This search asks which pressure gives Ta2O5 (I4/mmm) a lattice parameter a of 5.232 Å, within 0.001 Å. The calculations are done with PET-OMAD-S in UPET 0.3.1. Runs can be done at 0, 1.5, 3, 4.5 and 6 GPa, but not at any setting in between or beyond.

The search begins at 6 GPa, with a result of 5.228 Å. So far the value is too low. Since pressure usually shortens the lattice parameters, the next setting to try is 4.5 GPa, which gives 5.232 Å. That meets the target of 5.232 Å. The search is complete after two runs.